At which share of Cd replaced by Hg does the density of CdTe (zinc blende) reach 8.218 g/cm³, within 0.100 g/cm³? Calculations with PBEsol+D3(BJ) in GPAW 26.7.0 answer this. Keep in mind that the crystal can be computed at 0, 25, 50, 75 and 100 % only.

Starting at 75 %, we obtain 7.673 g/cm³. Since the result is too low and one point alone does not give a direction, a second run follows at 100 %. The result is 8.188 g/cm³. Since this value lies within the tolerance, no further run is needed.